Screening crystals of space group Fd-3m for a given density

Which of 12 crystals of space group Fd-3m has a density of 5.96 g/cm³, within 0.20 g/cm³? The density is calculated with SevenNet-l3i5 in SevenNet 0.13.0, one candidate at a time.

Each candidate is listed below with its known mean atomic mass.

```
candidate  mean atomic mass (u)
Sc2Hf2O7                  50.81
CuReO4                    52.29
LiGa                      38.33
Sc2Ti2O7                  27.06
Ta2Mn2O7                  53.07
Sc2Zr2O7                  34.94
Co                        58.93
La2Mn2O7                  45.43
NiPd                      82.56
Ti2Bi2O7                  56.88
TiO2                      26.62
NaGe                      47.81
```

Earlier results for crystals of space group Fd-3m show that those with a higher mean atomic mass mostly have a higher density. This guides the choice of candidate.

The search begins with Ta2Mn2O7, which gives a density of 6.96 g/cm³.

This is too high. So a crystal with a lower mean atomic mass is next: La2Mn2O7, with a mean atomic mass of 45.43 u. It gives 5.91 g/cm³.

This meets the target of 5.96 g/cm³, so the search ends here.